# Selecting among crystals that contain nickel by mean nearest-neighbour distance

The goal is a mean nearest-neighbour distance of 2.3265 Å, within 0.0100 Å, and the candidates are 11 crystals that contain nickel. Calculations with PBE in SIESTA 5.4.2 are done for one candidate at a time. The known mean atomic mass of all candidates is listed below.

```json
[
  {"candidate": "Fe3Ni2Pt", "structure": "P4/mmm", "mean atomic mass (u)": 80.00},
  {"candidate": "Ni6MoSi6", "structure": "P6/mmm", "mean atomic mass (u)": 47.43},
  {"candidate": "Ni6BiSb5", "structure": "R32", "mean atomic mass (u)": 97.49},
  {"candidate": "Ni3Se2", "structure": "R32", "mean atomic mass (u)": 66.80},
  {"candidate": "BaNiPdAs2", "structure": "P2_1/m", "mean atomic mass (u)": 90.46},
  {"candidate": "FeNi", "structure": "P4/mmm", "mean atomic mass (u)": 57.27},
  {"candidate": "NiCuAuSn", "structure": "Pmn2_1", "mean atomic mass (u)": 109.48},
  {"candidate": "Ni6Bi5Sb", "structure": "R32", "mean atomic mass (u)": 126.57},
  {"candidate": "LiNiPO4", "structure": "R-3", "mean atomic mass (u)": 22.94},
  {"candidate": "MnNi3", "structure": "Cu3Au type", "mean atomic mass (u)": 57.75},
  {"candidate": "NiCu2Sn", "structure": "Pmmn", "mean atomic mass (u)": 76.12}
]
```

In earlier results for crystals that contain nickel, the mean atomic mass and the mean nearest-neighbour distance mostly rise together, so that a higher mean atomic mass tends to mean a larger mean nearest-neighbour distance. The candidates are picked with this in mind.

A first calculation for BaNiPdAs2 gives a mean nearest-neighbour distance of 2.6434 Å. This is too high, so the next candidate has a lower mean atomic mass: MnNi3, whose mean atomic mass is 57.75 u. It gives 2.5192 Å. That is too high. A candidate with a lower mean atomic mass is needed, so Ni6MoSi6 (47.43 u) comes next and gives 2.3864 Å. Since the value is too high, the next choice is LiNiPO4, with a lower mean atomic mass of 22.94 u. The result is 1.6743 Å. After four runs, the search ends without a match. The results so far, together with the rule that guided the search, place the wanted crystal at a mean atomic mass between 22.94 u and 47.43 u. None of the remaining candidates falls in that range. The closest result was that of Ni6MoSi6, at 2.3864 Å.